## Setting the film height of LiSbSe2 (single layer) through the biaxial strain in its plane

The film height of LiSbSe2 (single layer) is to be brought to 8.79 Å, within 0.01 Å. The required biaxial strain in its plane is found by runs with MACE-MPA-0+D3(BJ), done in MACE. No settings other than -1, 0, +1 and +2 % can be used for the runs.

A first run at 0 % gives 8.87 Å.

The value is too high. Which way to go cannot be told from one run. A second run at +1 % gives 8.80 Å.

The target of 8.79 Å is therefore reached within the tolerance. The search stops here.